## FeSi (P2_13): the biaxial strain in the (111) plane for a given mean nearest-neighbour distance

At which biaxial strain in the (111) plane does the mean nearest-neighbour distance of FeSi (P2_13) reach 2.2858 Å, within 0.0020 Å? Calculations with r2SCAN in GPAW answer this. Results can be obtained at -2, -1, 0, +1 and +2 % only.

The first run is at 0 % and gives 2.2663 Å. So far the value is too low. It is known that stretching a crystal usually moves its atoms apart. This points to +1 % as the next setting. The result is 2.2751 Å. A linear estimate from the last two runs puts the target at about +2.2 %. The closest setting on offer is +2 %. It gives 2.2844 Å. This lies within the tolerance. The search ends after three runs.